**Target band gap for SiGe3O8 (P2/m): search over biaxial strain in the (100) plane**

The aim is to find the biaxial strain in the (100) plane at which SiGe3O8 (P2/m) has a band gap of 1.880 eV, to within 0.040 eV. Calculations use PBE in GPAW. The available runs cover -1, 0, +1 and +2 % and no other settings.

At −1 %, the first result is 1.954 eV.

Run one was made at the edge of the available settings. Its value was too high, which leaves settings on one side only. Setting 0 % comes next and gives 1.773 eV. Between the neighbouring settings −1 % and 0 %, the result passes 1.880 eV, but neither setting lands within the tolerance. The best available is −1 %, which gives 1.954 eV. Interpolating linearly between the two results gives an estimate of about −0.6 %.